To find which of 8 films that contain bismuth reaches an ionisation energy of 5.8 eV within 0.1 eV, the candidates are calculated in turn with PBEsol in VASP.

Earlier calculations provide the band gap for every candidate, as shown in the following table.

| candidate | crystal structure | film | band gap (eV) |
|---|---|---|---|
| GaBiO3(11-20) | R3c | 8.3 Å | 2.30 |
| Cd2BiAs(010) | – | 8 Å, Bi at the surface | 0.27 |
| Al2Ga4BiSbP4(11-20) | – | 8 Å, Bi at the surface | 0.80 |
| Bi2O3(001) | Pccn | 11.2 Å | 1.69 |
| Bi2Sb2Te5Se(010) | Cm | 4.3 Å | 1.18 |
| MgTiBi2O6(11-20) | R-3 | 11.3 Å | 1.97 |
| In5BiSb4(11-20) | R3m | 9.3 Å | 0.64 |
| KMgBi(100) | P4/nmm | 12.2 Å | 0.41 |

Previous results for films that contain bismuth point to a common trend, in which candidates with a larger band gap mostly have a higher ionisation energy. This trend is used to pick the next candidate.

The first candidate is KMgBi(100), with a calculated ionisation energy of 3.6 eV. The result is below the target. The search therefore moves to a crystal with a larger band gap, GaBiO3(11-20) (2.30 eV), which gives 6.5 eV. The last two results, joined by a straight line, meet the target at a band gap of about 1.84 eV. Of the remaining crystals, MgTiBi2O6(11-20) (1.97 eV) is closest. It gives 5.7 eV. This crystal is the one that was looked for, so the search ends here.